Exercise: at which biaxial strain in its plane does the film height of Sn4SeS3 (single layer) reach 8.283 Å, within 0.005 Å? We answer this with calculations using PBEsol in VASP 6.6.1. The runs can be done at 0, +0.75, +1.5 and +2.25 %. No other settings are possible.

First, a run at 0 %. This gives 8.324 Å. The first run used a setting at one end of the range, and its value is too high. Only settings on one side remain. The next run uses +1.5 %. It gives 8.252 Å. Draw a straight line through the last two results. It meets the target near +0.85 %. We run at +0.75 %, the closest setting. The result is 8.286 Å. The result lies within the tolerance. We are done after three runs.